### A crystal with the wanted density among crystals that contain silver

Here is the search for a density of 8.968 g/cm³, within 0.300 g/cm³, among 13 crystals that contain silver. Each candidate was calculated in turn with PBEsol in VASP. The table gives the mean atomic mass, known beforehand, for each candidate.

\begin{tabular}{lr}
\hline
candidate & mean atomic mass (u) \\
\hline
AgHg2N (P4/mmm) & 130.76 \\
CsAg2IBrCl (Pmmn) & 98.48 \\
Cs2VAgO4 (Cmc2\_1) & 61.08 \\
AgPd2Sn (R3m) & 109.86 \\
NbAg2Rh (P4/mmm) & 102.89 \\
Y2MgNiAg (Cmmm) & 73.74 \\
In2CuAg (P-6m2) & 100.26 \\
ZnAg2Pt (P4/mmm) & 119.05 \\
CsRbInAgF6 (F-43m) & 55.51 \\
K2AgCl3 (P-3m1) & 48.74 \\
Ba2Ag2SeC (P-6m2) & 96.90 \\
AgSbTeO (P3m1) & 93.31 \\
AlGa3Ag4Se8 (C2) & 81.21 \\
\hline
\end{tabular}

For crystals that contain silver, previous results suggest that the mean atomic mass and the density mostly rise together. Candidates with a higher mean atomic mass should therefore have a higher density, and I chose on that basis.

I started with K2AgCl3, which gave 3.094 g/cm³. To bring the value up, I chose CsAg2IBrCl, with a higher mean atomic mass of 98.48 u, and it gave 4.806 g/cm³. That is too low, so the next candidate needed a higher mean atomic mass: AgHg2N, with 130.76 u. It gave 8.937 g/cm³. That matches the target of 8.968 g/cm³, so the search among the crystals ended here after three runs.